Searching elemental crystals for a chosen elastic constant C12

The aim was to find, among 12 elemental crystals, one whose elastic constant C12 is 180.86 GPa to within 6.00 GPa, calculating candidates one after another with PW91 in SIESTA.

From earlier calculations, the candidates have the following values of mean nearest-neighbour distance.

```
candidate,structure,mean nearest-neighbour distance (Å)
Ag,fcc,2.946
Ta,P6/mmm,2.721
Mn,bcc,2.423
Nb,bcc,2.867
In,bcc,3.323
Zr,P6/mmm,2.988
Au,bcc,2.872
Li,bcc,2.957
Ti,P6/mmm,2.707
Nb,P6/mmm,2.677
Ti,fcc,2.908
Ni,fcc,2.479
```

Earlier results for elemental crystals show that those with a larger mean nearest-neighbour distance mostly have a lower elastic constant C12, which guides the choice among these candidates.

1. A first calculation for Ag yields an elastic constant C12 of 81.93 GPa.
2. Too low, so a smaller mean nearest-neighbour distance was needed next. Nb (P6/mmm), with a mean nearest-neighbour distance of 2.677 Å, yields 137.24 GPa.
3. A straight line through the last two results puts the target at a mean nearest-neighbour distance of about 2.465 Å. Of the remaining candidates, Ni (2.479 Å) comes nearest, and it gives 186.12 GPa.

The result falls within the tolerance, so this is the crystal the search was looking for.